Finding a crystal with a given elastic constant C12 among crystals that contain lead

Target elastic constant C12 85.7 GPa, tolerance 4.0 GPa, among 16 crystals that contain lead. Calculations one candidate at a time, SevenNet-l3i5 in SevenNet. Mean nearest-neighbour distance of each candidate, from earlier calculations:

| candidate | structure | mean nearest-neighbour distance (Å) |
|---|---|---|
| Ba2TiPbO6 | Fm-3m | 2.20 |
| Fe2RuPb | Heusler | 2.71 |
| Si2Sn3Pb3 | P3m1 | 2.77 |
| CdPbSb4O12 | P-31m | 2.07 |
| Ba2SnPbO6 | I4/m | 2.25 |
| Sr3PbO | Pm-3m | 2.83 |
| Sr2NbPbO6 | P4/mmm | 2.24 |
| NaYPb2O6 | P4/mmm | 2.28 |
| HgSnPb4S6 | P-3m1 | 2.93 |
| SrPbF4 | R-3m | 2.54 |
| SnPb4Se5 | I4/mmm | 3.08 |
| Zr2SnPbO6 | P4/mmm | 2.27 |
| SiSnPbC | P3m1 | 2.23 |
| BaSrPb2O6 | P4/mmm | 2.33 |
| VPbSeO2 | P4/mmm | 2.26 |
| KPbBr3 | cubic perovskite | 3.23 |

Among crystals that contain lead, those with a larger mean nearest-neighbour distance have mostly had a lower elastic constant C12 in earlier results. The choice follows this trend.

Run 1: Si2Sn3Pb3. Result 33.3 GPa. A smaller mean nearest-neighbour distance should raise the result. Candidate NaYPb2O6 (2.28 Å) gives 65.2 GPa. Since the value is below the target, CdPbSb4O12 follows, with its smaller mean nearest-neighbour distance of 2.07 Å. It gives 106.4 GPa. A linear estimate through the last two points gives a mean nearest-neighbour distance of about 2.18 Å. Candidate Ba2TiPbO6 (2.20 Å) is nearest and gives 88.1 GPa. The target was 85.7 GPa, and this crystal meets it. Search stopped after four runs.